# Minimum direct gap of Ge3SnO8 (Immm) as a function of strain along [010] under uniaxial stress

The question here is at which strain along [010] under uniaxial stress the minimum direct gap of Ge3SnO8 (Immm) reaches 2.956 eV, within 0.007 eV. We answer it with calculations using HSE06@PBE in GPAW. All crystal structures were first relaxed with PBEsol, and the calculations were then done on those structures. Results can be looked up for the settings -0.8, 0, +0.8 and +1.6 %, but not for any intermediate setting.

A first calculation at 0 % yields 3.005 eV.
The result is above the target. A single run does not tell us the direction, so a second one follows at +1.6 %, giving 2.908 eV.
The last two runs, joined by a straight line, point to about +0.81 %. The nearest available setting is +0.8 %. It gives 2.953 eV.
That is close enough to the target of 2.956 eV, and the search ends after three runs.